### On the biaxial strain in the (001) plane required for a given effective electron mass of SnCl4 (P2/c)

The task is to find the biaxial strain in the (001) plane at which the effective electron mass of SnCl4 (P2/c) reaches 0.52 mₑ, within 0.01 mₑ. This is answered by calculations with rev-vdW-DF2 in CP2K 2026.2. Runs are possible at -4.5, -3, -1.5 and 0 %, and at no intermediate or other setting.

A first run is made at 0 %. It gives 0.61 mₑ.

The first run, at the extreme setting, gave a value that was too high, which leaves only one direction open. The run at -3 % comes next and yields 0.56 mₑ.

Taking the last two runs and assuming a straight line, the target is expected near -5.4 %. The nearest possible setting is -4.5 %, and it gives 0.49 mₑ.

No available setting meets the target of 0.52 mₑ. The neighbouring settings -4.5 % and -3 % bracket it, yet both results fall outside the tolerance. The nearest is -4.5 %, at 0.49 mₑ, and linear interpolation between the two places the target at about -3.9 %.